### Screening crystals of four elements by volume per atom

The target is a volume per atom of 19.349 Å³, with a tolerance of 0.300 Å³, among 11 crystals of four elements. Each candidate is calculated separately with PBE+D3(BJ) in GPAW. For each candidate the mean atomic mass is already available, as listed here.

```
candidate          mean atomic mass (u)
VPtTe2Se2 (Cm)                      110
TaPtSe2S2 (P-3m1)                   100
AlGaBAs3 (P6_3mc)                    55
TaW3Se4S4 (P-6m2)                    98
HfTaW2S8 (P-6m2)                     82
ZrPbS2F2 (P4mm)                      67
Bi4BrCl3O4 (Amm2)                    91
Re2WMoTe8 (Pm)                      139
NbWSeS3 (Pmm2)                       75
ZrHfTiTe6 (P3m1)                    120
HfVW2S8 (Pmm2)                       71
```

In earlier results for crystals of four elements, the mean atomic mass and the volume per atom mostly rise together. A higher mean atomic mass therefore points to a larger volume per atom, and that guides the choice. The search begins with ZrPbS2F2, which gives 16.881 Å³. Since the value falls short, a candidate with a higher mean atomic mass comes next. That is Bi4BrCl3O4 (91 u), which gives 19.239 Å³. That matches the target within the tolerance, so the search stops with this crystal.